# Formation energy across crystals that contain gallium: locating a wanted value

The task is to find which of 11 crystals that contain gallium has a formation energy of −0.3265 eV/atom, within 0.0400 eV/atom. The formation energy is calculated for one candidate at a time with PBEsol in Quantum ESPRESSO 7.5. We start from the volume per atom of the candidates, taken from earlier calculations and collected in the table below.

```
candidate    structure  volume per atom (Å³)
Ga2SiGeO7           Cm                 11.03
GaIn2B5N8           Pm                  9.23
Al3Ga2InN6        P3m1                 11.55
ScGaInN3          I4mm                 11.19
Sc3Al3GaBN8         Pm                 11.38
Ga3InN4          P-4m2                 12.30
YAl3Ga2N6         P3m1                 11.87
Ga2In2As3N          Pm                 21.64
Ga5InAs3P3          Pm                 22.19
Al2Ga2AsP3        Fmm2                 20.86
AlGa2AsN2       C222_1                 14.27
```

The search is guided by a trend seen in earlier results for crystals that contain gallium. Those with a larger volume per atom mostly also have a higher formation energy. First up is GaIn2B5N8, with a result of −0.4758 eV/atom. Since the value is too low, we pick Ga2SiGeO7, whose volume per atom is larger at 11.03 Å³. The calculation gives −2.0865 eV/atom. The result for Ga2SiGeO7 does not follow the rule of thumb and moves away from the target. We keep in mind that the volume per atom is not the only factor and go on. Since the value is too low, we pick Ga5InAs3P3, whose volume per atom is larger at 22.19 Å³. The calculation gives −0.3167 eV/atom. This crystal therefore meets the target of −0.3265 eV/atom, and the search is complete after three runs.